This search looks for the pressure giving TaSO (Cmmm) a lattice parameter a of 6.6764 Å, with a tolerance of 0.0050 Å. Each run is a PET-OMat-S calculation in UPET. Only 0, 2, 4, 6 and 8 GPa are on offer as run settings.

At 0 GPa the calculation returns 6.7564 Å. Because pressure usually shortens the lattice parameters, and the current value is too high, 4 GPa is the setting to try next. It gives 6.6998 Å.

The last two runs, joined by a straight line, point to roughly 5.7 GPa. Running at 6 GPa, the nearest available, gives 6.6743 Å. Inside the tolerance, so no further runs are needed. Three runs in all.